SiGe2P3 (single layer): minimum direct gap controlled by biaxial strain in its plane

To locate the biaxial strain in its plane that brings the minimum direct gap of SiGe2P3 (single layer) to 2.48 eV (tolerance 0.03 eV), we carried out a series of GLLB-SC calculations with GPAW. Structural relaxation had been carried out beforehand using PBE. Calculations are available only at the following settings: 0, +1.5, +3 and +4.5 %.

The first setting, 0 %, gives a value of 2.79 eV.
The first run used the extreme setting and returned a value that was too high. This left settings on a single side of it, of which +1.5 % was tried next. The result was 2.71 eV.
The straight line through the last two points meets the target at roughly +5.8 %. We therefore ran +4.5 %, the nearest available setting, and obtained 2.21 eV.
Drawing a straight line through the two most recent runs gives an estimate of about +2.9 %. The nearest setting available is +3 %, which yields 2.47 eV.
The result is within the tolerance, so no further runs were required.